We are looking among 8 crystals of three elements for one with a band gap of 3.7 eV, to within 0.1 eV. Each candidate is calculated separately with B3LYP in VASP 6.6.1. Earlier calculations give the volume per atom for each candidate, as listed below.

| candidate | volume per atom (Å³) |
|---|---|
| TaAgO3 (R-3c) | 12.5 |
| SrMg2As2 (P-3m1) | 25.7 |
| MgPbP2 (I-42d) | 27.3 |
| TlCuS2 (P-4m2) | 23.6 |
| MgSiP2 (I-42d) | 21.3 |
| LiTaO3 (R3c) | 10.8 |
| SrMg2Sb2 (P-3m1) | 31.3 |
| SrMg2P2 (P-3m1) | 23.7 |

Earlier results tell us that for crystals of three elements, the band gap is mostly smaller when the volume per atom is larger. That guides the choice here. First up is LiTaO3, with a result of 5.5 eV. The result is above the target. We move to a larger volume per atom and pick MgSiP2 (21.3 Å³), which gives 2.8 eV. To bring the value up we choose a smaller volume per atom: TaAgO3 has 12.5 Å³ and gives 3.7 eV. This is within the tolerance, so the search ends with this crystal after three runs.